What we set out to find was the strain along [11-20] under uniaxial stress that brought the effective electron mass of AlGa6As4P3 (R3m) to 0.292 mₑ within 0.005 mₑ, using r2SCAN calculations in VASP. All the crystal structures had been relaxed beforehand with PBEsol, and those were the structures the calculations used. Only the settings -3, -1.5, 0, +1.5 and +3 % are admissible for the calculations.

To begin with we ran at 0 %, and the result was 0.200 mₑ. Since the result was too low and one run said nothing about the direction, the next run went at +1.5 %. It came out at 0.198 mₑ. That was the wrong way. The next run was at -1.5 %, on the opposite side, and came out at 0.202 mₑ. Since the last step had not gone far enough, we went on past it to -3 %. That gave 0.291 mₑ. That met the target. At -3 % we had 0.291 mₑ, close enough to 0.292 mₑ, after four runs.